Screening crystals of space group I-4 that contain oxygen for a target minimum direct gap

Which of these 16 crystals of space group I-4 that contain oxygen has a minimum direct gap of 9.624 eV, within 0.200 eV? I calculated the minimum direct gap one candidate at a time with G0W0@PBE in VASP. Structures: relaxed earlier with PBEsol, then used as they were.

The candidates, with their mean atomic mass, which is known already:

```
candidate	mean atomic mass (u)
GaNO4	25
BeSeO4	25
SnSiO4	35
AlPO4	20
AlNO4	17
LiZnPO4	24
BAsO4	25
YNbSi2O8	30
AlAsO4	28
LiGeBO4	22
TiSiO4	23
VBO4	21
GaPO4	27
BeTeO4	33
SiGeO4	27
BPO4	18
```

The choice leans on earlier results for crystals of space group I-4 that contain oxygen, where a higher mean atomic mass has mostly meant a smaller minimum direct gap.

First candidate: LiGeBO4. Its minimum direct gap comes out at 7.791 eV. That's too low, so next is a crystal with a lower mean atomic mass: AlNO4, at 17 u. It gives 9.643 eV. This crystal fits the target of 9.624 eV. The search ends here.